**Screening crystals of space group Imm2 for a target maximum zone-centre phonon frequency without LO shift**

For 13 crystals of space group Imm2, the aim is to find one with a maximum zone-centre phonon frequency without LO shift of 421 cm⁻¹ (tolerance 20 cm⁻¹). The maximum zone-centre phonon frequency without LO shift was obtained one candidate at a time, using PET-MAD-S 1.6 in UPET. Values of bulk modulus known from earlier calculations are listed below for each candidate:

\begin{tabular}{lr}
\hline
candidate & bulk modulus (GPa) \\
\hline
TaNb2CN2 & 283 \\
GaIn4Sb3N2 & 66 \\
Ga2InSb2As & 50 \\
Au2SnSe3 & 39 \\
TaNbAs2 & 155 \\
In5Sb4As & 45 \\
VMoN2 & 278 \\
In3AsPN & 79 \\
Al6BAs6P & 75 \\
TiNb2CN2 & 274 \\
Al5As4P & 70 \\
Ga2InAsN2 & 117 \\
Ga2InAsP2 & 69 \\
\hline
\end{tabular}

Among crystals of space group Imm2, bulk modulus and maximum zone-centre phonon frequency without LO shift mostly rise together according to earlier results. This trend was used to pick the next candidate.

1. Ga2InSb2As was calculated first and gives 229 cm⁻¹.
2. The value is too low. A candidate with a higher bulk modulus, Ga2InAsN2 at 117 GPa, was calculated next and yields 557 cm⁻¹.
3. A linear estimate from the last two results places the target near a bulk modulus of 89 GPa. The closest remaining candidate is In3AsPN, at 79 GPa, which gives 418 cm⁻¹.

With the target of 421 cm⁻¹ matched within tolerance, the search ends at this crystal after three runs.